Finding the thickness of a film with (100) faces that gives YRu2P2 (I4/mmm) a chosen density of states near the Fermi level

We want to find the thickness of a film with (100) faces at which YRu2P2 (I4/mmm) has a density of states near the Fermi level of 0.673 states/eV per atom, with a tolerance of 0.010 states/eV per atom. To do this, we run r2SCAN+SOC calculations in the unnamed plane-wave code at several settings. Keep in mind that a different method, PBEsol, was used to relax the crystal structures before these calculations were done. The available settings are 4, 6, 8 and 10 Å. Any answer therefore has to be one of these values.

We begin at 8 Å and obtain 0.526 states/eV per atom. We are below the target. To learn which way to go, we need a second run, and at 6 Å it gives 0.527 states/eV per atom.

We moved in the right direction but stopped short of the target. Going on to 4 Å gives 0.668 states/eV per atom. This result meets the target within the tolerance, so we stopped the search at this point.